For Al2Cu5Pt (R-3m), which pressure gives a mean nearest-neighbour distance of 2.511 Å, within 0.003 Å? Each run is an EAM calculation in LAMMPS. The set of possible settings is fixed. It consists of 0, 2, 4 and 6 GPa.

A first calculation at 0 GPa yields 2.547 Å. Because pressure usually brings the atoms closer together and the current value is too high, the next setting to try is 4 GPa. This yields 2.511 Å. The target was 2.511 Å. This result is within the tolerance, so the search ends.